Calculations at the G0W0@PBEsol level in VASP are used here to find, one by one, which of 9 crystals that contain tantalum has a minimum direct gap of 4.5 eV, within 0.1 eV. These results rest on structures relaxed earlier with LDA. The mean atomic mass is already known for each candidate and is listed below.

<table>
<tr><th>candidate</th><th>structure</th><th>mean atomic mass (u)</th></tr>
<tr><td>TaAlPb2O6</td><td>P4/mmm</td><td>72</td></tr>
<tr><td>Ba2TaAlO6</td><td>P4/mmm</td><td>58</td></tr>
<tr><td>ScTaO4</td><td>P-4m2</td><td>48</td></tr>
<tr><td>TaAlO4</td><td>P-4m2</td><td>45</td></tr>
<tr><td>LaTaO4</td><td>P-4m2</td><td>64</td></tr>
<tr><td>NaTaO3</td><td>cubic perovskite</td><td>50</td></tr>
<tr><td>YTaO4</td><td>P-4m2</td><td>56</td></tr>
<tr><td>TaVO5</td><td>Pm</td><td>45</td></tr>
<tr><td>Ca2TaAlO6</td><td>I4/m</td><td>38</td></tr>
</table>

For crystals that contain tantalum, earlier results indicate that minimum direct gap mostly falls where mean atomic mass is higher. The search uses this to pick candidates. The first candidate is YTaO4, with a minimum direct gap of 4.3 eV. Too low. Next is NaTaO3, whose mean atomic mass of 50 u is lower, with a result of 4.5 eV. That matches 4.5 eV closely enough, so the search stops after two runs.